**Finding the strain along [0001] under uniaxial stress that gives Li2TiWO6 (R3) a chosen density**

For Li2TiWO6 (R3), which strain along [0001] under uniaxial stress gives a density of 5.52 g/cm³, within 0.01 g/cm³? We answer this with calculations in VASP 6.6.1, using PBE. Runs are possible at -2.4, -1.2, 0, +1.2 and +2.4 % and at no other settings.

We begin at 0 %, which gives 5.49 g/cm³.

As things stand the result is too low. We know that stretching a crystal usually lowers its density, and this points towards −1.2 %. That setting gives 5.52 g/cm³. This is within the tolerance of the target, and the search is complete.